# Finding the biaxial strain in the (100) plane that gives TaNbNi6 (Pmm2) a chosen mean nearest-neighbour distance

The aim is to find the biaxial strain in the (100) plane that gives TaNbNi6 (Pmm2) a mean nearest-neighbour distance of 2.521 Å, to within 0.003 Å. Runs with SevenNet-l3i5 in SevenNet settle the question. Runs are available only at the following settings: -1.5, -0.75, 0, +0.75 and +1.5 %.

The first run, at +0.75 %, gives 2.547 Å.

Going to 0 % is the natural next step, because the value is too high and stretching a crystal usually moves its atoms apart. The run at 0 % gives 2.531 Å.

A linear estimate based on the last two runs suggests -0.47 %. Since -0.75 % is the nearest setting available, that is where the next run goes. It gives 2.515 Å.

No setting meets the tolerance. The target of 2.521 Å lies between the results for -0.75 % and 0 %, but neither is close enough. The closest is -0.75 %, with 2.515 Å. A straight line between the two results reaches 2.521 Å at about -0.47 %.